# Locating a target surface energy for LaB5C (P4mm) by scanning the thickness of a film with (110) faces

For LaB5C (P4mm), the thickness of a film with (110) faces giving a surface energy of 1.95 J/m² within 0.01 J/m² is sought through PBE calculations in the unnamed code. Runs are available at 5.9, 8.8, 11.8 and 14.7 Å and at no intermediate values.

At 11.8 Å, the initial calculation yields 1.98 J/m². The value exceeds the target. Since a single run gives no direction, we try 8.8 Å next, obtaining 1.99 J/m². Since the previous step moved away from the target, the search turns to 14.7 Å, yielding 1.96 J/m². The result agrees with the target of 1.95 J/m² within the tolerance, and the search is complete.